We want to find the share of Te replaced by Se at which WMoTe4 (single layer) has an ionisation energy of 5.3 eV, give or take 0.1 eV. To get there, we run vdW-DF-cx in SIESTA. The structures themselves were relaxed beforehand with PBEsol. The runs are limited to 0, 50, 75 and 100 %, with nothing in between.

Our first run is at 50 %, and it comes out at 5.1 eV. That's too low, and from one run we can't tell which way to go, so we try 0 %. It gives 4.9 eV. We moved away from the target there, so next we go to 75 %, on the opposite side, which gives 5.3 eV. That lands inside the tolerance around the target of 5.3 eV, so we stop.

For reference, this is the full list of runs, kept in the order we ran them.

| share replaced (%) | ionisation energy (eV) |
|---|---|
| 50 | 5.1 |
| 0 | 4.9 |
| 75 | 5.3 |